We search 13 germanium-doped crystals for a substitution energy of 0.5 eV, within 0.1 eV, calculating one candidate at a time with LDA in VASP. Earlier calculations give the change in volume per atom for every candidate, as shown in the following table.

```json
[
  {"candidate": "GaAlN2", "crystal structure": "P3m1", "defect": "Ge-doped, cell of 36 atoms", "change in volume (%)": 1.107},
  {"candidate": "BeSnAs2", "crystal structure": "R3m", "defect": "Ge-doped, cell of 28 atoms", "change in volume (%)": -0.019},
  {"candidate": "In", "crystal structure": "I4/mmm", "defect": "Ge-doped, cell of 27 atoms", "change in volume (%)": -1.234},
  {"candidate": "TaNbP2", "crystal structure": "Imm2", "defect": "Ge-doped, +0.5% biaxial strain in the (010) plane, cell of 36 atoms", "change in volume (%)": 0.505},
  {"candidate": "GaIn5P6", "crystal structure": "Pm", "defect": "Ge-doped, cell of 24 atoms", "change in volume (%)": -0.692},
  {"candidate": "LiAsO3", "crystal structure": "R-3", "defect": "Ge-doped, cell of 40 atoms", "change in volume (%)": 0.131},
  {"candidate": "Ga3AsPN", "crystal structure": "P3m1", "defect": "Ge-doped, cell of 24 atoms", "change in volume (%)": 0.732},
  {"candidate": "MgAl2InSi2", "crystal structure": "Pmn2_1", "defect": "Ge-doped, cell of 24 atoms", "change in volume (%)": 0.621},
  {"candidate": "Mg2NbAlO6", "crystal structure": "R3", "defect": "Ge-doped, cell of 40 atoms", "change in volume (%)": 0.814},
  {"candidate": "AlIn2Sb2As", "crystal structure": "Imm2", "defect": "Ge-doped, cell of 30 atoms", "change in volume (%)": 0.618},
  {"candidate": "AlB3As2P2", "crystal structure": "R3m", "defect": "Ge-doped, cell of 32 atoms", "change in volume (%)": -0.794},
  {"candidate": "ScGaIn4N6", "crystal structure": "P3m1", "defect": "Ge-doped, cell of 36 atoms", "change in volume (%)": -1.578},
  {"candidate": "PdPtSi2", "crystal structure": "Pmn2_1", "defect": "Ge-doped, cell of 32 atoms", "change in volume (%)": 0.533}
]
```

The choice is guided by earlier results for germanium-doped crystals, in which a larger change in volume per atom mostly coincides with a higher substitution energy.

1. The search begins with Ge-doped Mg2NbAlO6. Its substitution energy is 5.0 eV.
2. This is too high, so a crystal with a smaller change in volume per atom is next: Ge-doped ScGaIn4N6, with a change in volume per atom of -1.578 %. It gives -0.4 eV.
3. A linear estimate from the last two results places the target near a change in volume per atom of -1.179 %. The closest remaining candidate is Ge-doped In, at -1.234 %, with 0.4 eV.

This result lies within the tolerance, so this crystal is the one looked for.